# Finding the pressure at which Nb2C (CdI2 type) reaches a target lattice parameter c

Which pressure gives Nb2C (CdI2 type) a lattice parameter c of 4.89 Å? We accept results within 0.01 Å. The calculations use CP2K 2026.2 with PBEsol. Only a fixed set of settings can be used. These are 0, 3, 6 and 12 GPa.

We begin with 0 GPa and obtain 4.97 Å. The last run gives a value that is too high. The next setting follows from the fact that pressure usually shortens the lattice parameters. It is 3 GPa, and it gives 4.95 Å. The linear estimate from the last two runs is about 12.0 GPa. The closest setting we can use is 12 GPa. There the result is 4.89 Å. That is within the tolerance, so the search stops here.